### Search over isotropic strain for a target pressure in Te (P3_121)

We have been determining, by calculation with PBE in the unnamed plane-wave code, which isotropic strain gives Te (P3_121) a pressure of 4.3 GPa to within 0.3 GPa. Only the settings -3.81, -0.82, +2.5, +2.82 and +3 % were available for runs, and no values between them have been computed.

The first run, at +3 %, gave -1.5 GPa. Since compressing the lattice raises the pressure, and the value found so far was too low, the search shifted to +2.82 %, where the result was -1.4 GPa. That step was in the right direction but fell short, and going on to +2.5 % gave -1.3 GPa.

Since the previous step moved the right way without reaching the target, the next run was placed further on, at -0.82 %, giving 0.6 GPa. The direction was right but the step was too small, so the following run went further, to -3.81 %, where we found 4.1 GPa. The result matches the target of 4.3 GPa within the tolerance, and with five runs made the search was finished.

All of the runs described above appear in the next table, listed in the sequence in which they were made.

| strain (%) | pressure (GPa) |
|---|---|
| 3 | -1.5 |
| 2.82 | -1.4 |
| 2.5 | -1.3 |
| -0.82 | 0.6 |
| -3.81 | 4.1 |